The task is to find, among 12 crystals that contain tin, a crystal whose formation energy is -1.7608 eV/atom, within 0.0900 eV/atom. Each candidate is calculated in turn with optB88-vdW as implemented in SIESTA.

The volume per atom of each candidate is known from earlier calculations and is listed in the following table.

| candidate | volume per atom (Å³) |
|---|---|
| Cu2HgSnSe4 (I-42m) | 26.169 |
| LuAuSn (half-Heusler) | 24.593 |
| Sr5CaGeSnO2 (Amm2) | 25.563 |
| Sr2HfSnO6 (I4/m) | 13.856 |
| Ni2Pd4Ge2Sn (Pm) | 15.311 |
| Mn3SnO (P-4m2) | 14.498 |
| PtSnS4 (C2/m) | 21.737 |
| Si4Ge2SnC3 (R3m) | 15.634 |
| Ti2SnPb3O9 (P4/mmm) | 13.104 |
| Mg8Si2GeSn (I4/mmm) | 22.925 |
| Cd4SiSnO8 (P2/m) | 12.319 |
| SiGe2Sn (P-4m2) | 26.292 |

The choice of the next candidate follows a tendency seen in earlier results for crystals that contain tin, where a larger volume per atom mostly goes with a higher formation energy. For SiGe2Sn, the first candidate, the formation energy comes out as 0.0700 eV/atom. The value exceeds the target, so we turn to a smaller volume per atom and calculate Ni2Pd4Ge2Sn (15.311 Å³), which yields -0.3520 eV/atom. With the result above the target, we continue with Cd4SiSnO8, whose volume per atom is smaller at 12.319 Å³. It gives -1.7056 eV/atom. This crystal is therefore the one that was sought, and the search ends after three runs.